Screening crystals that contain tin for a target value of volume per atom

Which of 11 crystals that contain tin has a volume per atom of 27.01 Å³, within 0.80 Å³? Calculations with r2SCAN in VASP answer this, one candidate at a time. Each candidate's mean atomic mass is known beforehand, as the following table shows.

\begin{tabular}{lrr}
\hline
candidate & structure & mean atomic mass (u) \\
\hline
InNi3Cu3Sn & Pmm2 & 75 \\
Cs3SnPb2I9 & P-3m1 & 138 \\
LuPtSn & P-62m & 163 \\
Li7Sn2 & Cmmm & 32 \\
GeSnSe2 & Cmc2\_1 & 87 \\
SnO2 & I4\_1/amd & 50 \\
ZrSnTeS3 & P2 & 72 \\
HfSnS4 & Pmma & 71 \\
MgGe2SnO7 & C2 & 36 \\
GeSnTeS & R3m & 88 \\
Si2Ge3Sn3 & P3m1 & 79 \\
\hline
\end{tabular}

Previous calculations on crystals that contain tin indicate that the volume per atom is mostly larger where the mean atomic mass is higher. This relation, limited to crystals that contain tin, is used to choose the next candidate.

Taking Cs3SnPb2I9 as the first candidate, we obtain a volume per atom of 49.98 Å³.

This is too high, so a crystal with a lower mean atomic mass comes next: SnO2, whose mean atomic mass is 50 u. It gives 13.59 Å³.

A straight line through the last two results puts the target at a mean atomic mass of about 82 u. Of the candidates left, Si2Ge3Sn3 comes nearest, with 79 u, and it gives 26.47 Å³.

The value lies within the tolerance, so this is the crystal the search was meant to find.